# Finding the share of Cl replaced by Br that gives CsSrCl3 (Cm) a target formation energy

We want the formation energy of CsSrCl3 (Cm) to come to -2.1402 eV/atom, give or take 0.0100 eV/atom, and we look for the share of Cl replaced by Br that does this. Each run is a PBEsol calculation in GPAW. The available settings are 0, 33.3, 66.7 and 100 %, and no others can be used for a run.

We start at 33.3 % and obtain -2.2844 eV/atom. We are below the target and need a second point to find the direction. At 0 % the result is -2.3495 eV/atom. Since the result moved away from the target, we try the other side at 66.7 %, which gives -2.2116 eV/atom. We keep going the same way, to 100 %, and obtain -2.1398 eV/atom. This matches the target of -2.1402 eV/atom within the tolerance, so the search stops after four runs.